## Finding a crystal with a target density among crystals with the rock-salt structure

This section identifies a crystal among 10 crystals with the rock-salt structure whose density equals 1.472 g/cm³ within 0.200 g/cm³. Each candidate is calculated in turn with PET-OMat-S+D3(BJ) in UPET. The following table gives the known mean atomic mass of each candidate.

| candidate | mean atomic mass (u) |
|---|---|
| KCl | 37 |
| AgBr | 94 |
| RbBr | 83 |
| ScN | 29 |
| CdS | 72 |
| ZnS | 49 |
| LiBr | 43 |
| LiCl | 21 |
| MgTe | 76 |
| KH | 20 |

The choice follows a trend from earlier results: among crystals with the rock-salt structure, a higher mean atomic mass mostly comes with a higher density. For MgTe, the first candidate, the calculation gives 4.963 g/cm³. A lower mean atomic mass should lower the result, so we calculate LiCl, with 21 u, and find 2.217 g/cm³. This is too high, so we turn to a crystal with a lower mean atomic mass: KH, with a mean atomic mass of 20 u, gives 1.530 g/cm³. This crystal fulfils the criterion, which concludes the search.